Goal: find the thickness of a film with (10-10) faces at which the ionisation energy of InAs (wurtzite) is 5.101 eV, give or take 0.007 eV. The calculations are done with r2SCAN in the unnamed plane-wave code. The available settings are 3.7, 7.4, 11.2 and 14.9 Å, and no others can be run.

We start at 14.9 Å and get 5.080 eV. With the first run at one end of the range and its value too low, the remaining choices all lie on one side. Running 11.2 Å gives 5.097 eV. That lands within the tolerance, so we are done after two runs.